A search through crystals of the WC type for a given minimum optical phonon frequency

Calculations with PBEsol in SIESTA 5.4.2, one candidate at a time, are used to find which of 13 crystals of the WC type has a minimum optical phonon frequency of 478.53 cm⁻¹, allowing 10.00 cm⁻¹. Earlier calculations already provide the mean nearest-neighbour distance of each candidate, listed in the table below.

```
candidate  mean nearest-neighbour distance (Å)
AgSn                                      2.98
MgPb                                      3.25
HgPb                                      3.23
ZnPb                                      3.00
CoAg                                      2.67
PtMo                                      2.76
InAg                                      2.94
WN                                        2.19
CdPd                                      2.79
CdPb                                      3.29
TaP                                       2.52
HfTe                                      2.88
InPd                                      2.78
```

Among crystals of the WC type, the mean nearest-neighbour distance and the minimum optical phonon frequency tend to move in opposite directions in earlier results, so a larger mean nearest-neighbour distance points to a lower minimum optical phonon frequency. This helps decide where to look. The first candidate is CoAg, and its minimum optical phonon frequency comes out at 98.92 cm⁻¹. The value lies below the target. A smaller mean nearest-neighbour distance is needed, and WN, with 2.19 Å, gives 473.83 cm⁻¹. That falls inside the tolerance, so this is the crystal the search set out to find.